The question addressed here is at which strain along [010] under uniaxial stress the Fermi velocity of Fe2NiPt (Pmmm) comes to 3.42 ×10⁵ m/s, allowing a deviation of 0.01 ×10⁵ m/s. Calculations with LDA, run in FLEUR MaX-R8.1, are used to answer it. The geometries come from an earlier relaxation with PBEsol and were kept as they were for the present calculations. Calculations in this data set can be run only at -1.2, 0, +1.2 and +2.4 %, and no intermediate settings are available.

A first calculation at +1.2 % returns 3.51 ×10⁵ m/s. The result is too high, but one run cannot show which way the setting should change, so the next calculation is done at -1.2 %. It gives 3.42 ×10⁵ m/s. This meets the target of 3.42 ×10⁵ m/s within the tolerance, and the search stopped after two runs in total.